Locating a crystal of required shear modulus among crystals of three elements

Problem: from 11 crystals of three elements, find a crystal with a shear modulus of 86.53 GPa (tolerance 4.00 GPa). The shear modulus is computed with SevenNet-l3i5 in SevenNet for one candidate at a time.

The table below gives the mean nearest-neighbour distance of every candidate, taken from earlier calculations.

| candidate | mean nearest-neighbour distance (Å) |
|---|---|
| HfSi3O8 (Immm) | 1.815 |
| HfTiN (Pmn2_1) | 2.147 |
| MnFeNi2 (Pmmm) | 2.502 |
| CoNiGe4 (R-3m) | 2.429 |
| TiMo3N4 (P2/m) | 2.165 |
| Ta5Al2C3 (R-3m) | 2.326 |
| Ti3MoN2 (Imm2) | 2.059 |
| Zr6BiSb (P-6m2) | 3.114 |
| Ca3AuN (Pm-3m) | 2.623 |
| AlIrO4 (I4_1md) | 1.905 |
| Ca3ZnO4 (P4/mmm) | 2.249 |

For crystals of three elements, earlier results suggest that a larger mean nearest-neighbour distance usually comes with a lower shear modulus, so the choice follows that trend.

The calculation for Ca3AuN, the first candidate, gives a shear modulus of 28.14 GPa. A candidate with a smaller mean nearest-neighbour distance should bring the value up. The next one is HfTiN, whose mean nearest-neighbour distance is 2.147 Å, and it gives 86.35 GPa. This matches the target of 86.53 GPa within the tolerance. The crystal sought has been found.